Finding the right biaxial strain in the (001) plane for a chosen band gap in AlGa5As6 (Cm)

The goal is a band gap of 1.145 eV for AlGa5As6 (Cm), give or take 0.003 eV. The question is what biaxial strain in the (001) plane gets there. We use r2SCAN calculations in GPAW to find out. Runs were possible at a fixed set of settings only. These were -1, -0.5, 0, +0.5 and +1 %.

We start at +0.5 %. The result is 1.057 eV. The result is below the target. We need a second point to learn the direction. At 0 %, we get 1.123 eV. This is closer, but not there yet. We push on to -0.5 % and get 1.143 eV. The value is within the tolerance. No further runs are needed.